Calculations with PBE in VASP 6.6.1 serve to find the pressure that brings the mean nearest-neighbour distance of NaLaZr2O6 (Pmm2) to 2.1350 Å, to within 0.0008 Å. Calculations are available only at 0, 3, 6 and 9 GPa, so the answer must be chosen from these settings.

The first run, at 0 GPa, gives 2.1396 Å. Because pressure usually brings the atoms closer together, a value that is too high calls for a move to 6 GPa. That setting gives 2.1289 Å. A straight line through the last two runs reaches the target near 2.6 GPa. The nearest available setting, 3 GPa, gives 2.1347 Å. The result is within the tolerance, which ends the search after three runs.